At which biaxial strain in the (100) plane does SnSiO4 (Pmn2_1) reach a maximum zone-centre phonon frequency without LO shift of 843.5 cm⁻¹, within 3.0 cm⁻¹? Runs with PBEsol in VASP 6.6.1 answer this. The grid of settings is fixed at -0.75, 0, +0.75 and +1.5 %, so every run has to use one of these.

Run 1: 0 %, result 863.2 cm⁻¹.

Result too high, direction unknown. At +0.75 %: 845.3 cm⁻¹.

That meets the target of 843.5 cm⁻¹ within tolerance. Search closed after two runs.